### Adjusting strain along [010] under uniaxial stress to obtain a given mean nearest-neighbour distance for GaIn5Sb6 (Pm)

The question taken up next concerns GaIn5Sb6 (Pm): which strain along [010] under uniaxial stress gives it a mean nearest-neighbour distance of 2.7619 Å, to within 0.0004 Å? It is settled by calculations with PBEsol in VASP 6.6.1. Calculations are available at -1.2, 0, +1.2 and +2.4 % and at no other settings.

We begin at 0 %, where the calculation yields 2.7656 Å.

So far the result is too high. It is known that stretching a crystal usually moves its atoms apart, and this points the search toward −1.2 %. The value there is 2.7621 Å. That is close enough to the target of 2.7619 Å, so no further run is needed.